The lattice parameter a of Zr4WSi5 (R-3m) is to be brought to 3.730 Å, within 0.003 Å, by adjusting the pressure. All runs use MACE-MPA-0 in MACE 0.3.16. Calculations are available only at the following settings: 0, 2, 4 and 6 GPa.

Starting at 0 GPa, the value obtained is 3.795 Å. At this stage the result is too high. It is known that pressure usually shortens the lattice parameters. The search therefore moves to 2 GPa, where the value is 3.772 Å. From the last two runs, a linear estimate puts the target at approximately 5.7 GPa. The nearest setting that can be used is 6 GPa, which gives 3.728 Å. The value is sufficiently close to the target of 3.730 Å, and the search is complete after three runs.